# Finding the biaxial strain in the (001) plane that gives Rb2InAgCl6 (Fm-3m) a chosen band gap

HSE06@PBE calculations in GPAW 26.7.0 are used to find the biaxial strain in the (001) plane at which the band gap of Rb2InAgCl6 (Fm-3m) equals 2.31 eV to within 0.01 eV. The structures were not relaxed with the method used for these calculations. They come from an earlier relaxation with r2SCAN. Runs are available at -1.5, -1, -0.5 and 0 % and at no other settings.

Starting at 0 %, we get a result of 2.36 eV.

With the first run at a limit of the range and its value too high, the remaining choices all lie on one side. The run at -0.5 % yields 2.31 eV. That is within the tolerance, and the search stops here, after two runs in total.